# Screening crystals of four elements for a target effective electron mass

This section reports on a search among 9 crystals of four elements for one with an effective electron mass of 0.168 mₑ, with a tolerance of 0.010 mₑ. Each candidate is calculated in turn with PBEsol in VASP. The candidates and their band gaps, as known from earlier calculations, are summarised below.

| candidate | structure | band gap (eV) |
|---|---|---|
| RbKTc2O8 | I-4 | 3.503 |
| LaLuAl2O6 | Pm | 2.136 |
| AlGa3As3P | Amm2 | 0.868 |
| LaAlGa2O6 | R3 | 3.012 |
| CdPb4Te4S | R3m | 0.438 |
| Mg3ZnTe2Se2 | C2 | 1.945 |
| Al2GaInSb4 | P-42m | 0.299 |
| ZrSn2Pb3O9 | Cmmm | 2.575 |
| KScPb2S6 | Amm2 | 0.504 |

For crystals of four elements, a larger band gap has mostly been accompanied by a larger effective electron mass in earlier results. This relation is used to direct the search.

The search started from KScPb2S6, for which the calculated effective electron mass is 0.457 mₑ.

The result lies above the target. Accordingly, Al2GaInSb4 was selected, whose band gap of 0.299 eV is smaller. Its calculation yielded 0.115 mₑ.

The last two results, taken on a straight line, point to a band gap of approximately 0.331 eV. This is best matched among the remaining crystals by CdPb4Te4S, with 0.438 eV. The result was 0.162 mₑ.

The calculation for CdPb4Te4S gave 0.162 mₑ, which meets the target. This completes the search after three runs.